Here we search for the biaxial strain in the (100) plane that brings the band gap of Cu2SiSe3 (Cc) to 1.07 eV, to within 0.02 eV. Each trial is a calculation with HSE06 in VASP 6.6.1. For these calculations we started from crystal structures that had been relaxed with r2SCAN. Only 0, +1.5, +3 and +4.5 % are available as settings for the runs, and any answer must be chosen from among them.

We begin with a first run at 0 %, which gives 1.43 eV. Since the first run sat at the edge of the available settings and its value was too high, all remaining candidates lie on one side. Of these, +3 % comes next, and it gives 1.21 eV. A straight line through the last two runs reaches the target at about +4.9 %. The nearest setting available is +4.5 %, and it gives 1.08 eV. The result lies within the tolerance, which means the search is finished. Reaching 1.07 eV took three runs.